Target: a shear modulus of 84.6 GPa, tolerance 3.0 GPa, among 10 crystals of four elements. The calculations use PET-MAD-S 1.6+D3(BJ) in UPET 0.3.1 and treat one candidate at a time. Each candidate already has a calculated mean nearest-neighbour distance. The values are these:

```
candidate    structure  mean nearest-neighbour distance (Å)
AlGa3In3As7        R3m                                 2.48
Al10GaBN12          P1                                 1.82
Ga2In2TeSe3       P3m1                                 2.60
Al8Te3Se3S2         Pm                                 2.44
Cd2SbPS6            Cm                                 2.29
Sb6Te4Se4S          Cm                                 2.86
ZnCd4Te3Se2        R3m                                 2.65
Al4SbAs2P         Amm2                                 2.44
Zr3SnSe6S2          Pm                                 2.62
Sc3Ga3WO12          R3                                 1.92
```

Earlier results on crystals of four elements guide the selection. Where the mean nearest-neighbour distance is larger, the shear modulus is mostly lower.

1. We start with AlGa3In3As7. Its shear modulus comes out as 32.5 GPa.
2. The result stays under the target. The next candidate, Sc3Ga3WO12, has a smaller mean nearest-neighbour distance (1.92 Å) and gives 74.8 GPa.
3. The result falls short of the target. We move to a smaller mean nearest-neighbour distance and pick Al10GaBN12 (1.82 Å), which gives 132.9 GPa.

No candidate is left to try in the range that matters. The rule guiding the search, together with the results so far, puts the mean nearest-neighbour distance of the wanted crystal between 1.82 Å and 1.92 Å. The closest value so far is 74.8 GPa, for Sc3Ga3WO12. The search ends here.